### Selection by band gap among crystals of space group P3m1

The band gap of 12 crystals of space group P3m1 is computed candidate by candidate at the PBE+SOC level in GPAW until a value of 1.188 eV within 0.050 eV is obtained. The geometries used here were obtained from an earlier relaxation with PBEsol.

The candidates are listed below together with their known mean atomic masses.

| candidate | mean atomic mass (u) |
|---|---|
| Al3SbAs2 | 59 |
| GaInSbAs | 95 |
| Ga2SbP | 73 |
| In3SbAs2 | 103 |
| GaAlN2 | 31 |
| Ta4PtSnC4 | 109 |
| Al2InN3 | 35 |
| B3Sb2P | 51 |
| Y2GaN3 | 48 |
| Ga3SbAs2 | 80 |
| Cu4BrCl3 | 55 |
| GaInAsP | 73 |

Earlier results for crystals of space group P3m1 show that a higher mean atomic mass mostly goes with a smaller band gap, and this trend is used to guide the choice of candidates.

For B3Sb2P, chosen as the starting candidate, the band gap is found to be 0.382 eV.

As the result is too low, GaAlN2 is calculated next, its mean atomic mass of 31 u being lower. It yields 2.953 eV.

Linear estimation based on the last two results indicates a mean atomic mass of roughly 45 u. The candidate nearest to this, Y2GaN3 at 48 u, results in 1.008 eV.

The value falls short of the target, so a candidate with a lower mean atomic mass is chosen. For Al2InN3 (35 u), 1.174 eV is obtained.

This crystal is therefore the one sought, and the search was ended after four runs.